The question is which of 12 crystals that contain copper has a density of 3.853 g/cm³, within 0.200 g/cm³. The density is calculated one candidate at a time with r2SCAN in the unnamed plane-wave code.

The table below lists the mean atomic mass of each candidate, which is already known.

| candidate | structure | mean atomic mass (u) |
|---|---|---|
| CuBr | zinc blende | 71.7 |
| CdCu2SiS4 | I-4 | 49.5 |
| CuInS2 | P-4m2 | 60.6 |
| HfAlCu2 | P4mm | 83.1 |
| TaAl6Cu | P4/mmm | 50.8 |
| Cu2HgSiTe4 | I-42m | 108.3 |
| Tl2Cd2CuO6 | I4/mmm | 72.1 |
| YCuSeO | P4/nmm | 61.9 |
| NaCuAg2I4 | P-42m | 101.2 |
| BaCu2As2 | I4/mmm | 82.9 |
| Na2LiCuSe2 | P-6m2 | 45.7 |
| CoCu | Amm2 | 61.2 |

Earlier results indicate a rule for crystals that contain copper. Those with a higher mean atomic mass mostly show a higher density. The search relies on this rule. The calculation for Cu2HgSiTe4 comes first. It yields 6.419 g/cm³. Too high, so we move to a lower mean atomic mass. The candidate is BaCu2As2, at 82.9 u. The calculation yields 6.602 g/cm³. The result for BaCu2As2 moved away from the target, against the rule of thumb. So mean atomic mass is not all that counts. Being above the target, this calls for a lower mean atomic mass. The next candidate is therefore TaAl6Cu, whose mean atomic mass of 50.8 u leads to 5.542 g/cm³. The target is lower than this result. A candidate with a lower mean atomic mass is therefore chosen. Na2LiCuSe2, at 45.7 u, gives 3.816 g/cm³. The tolerance is met by this crystal. The search took four runs in total.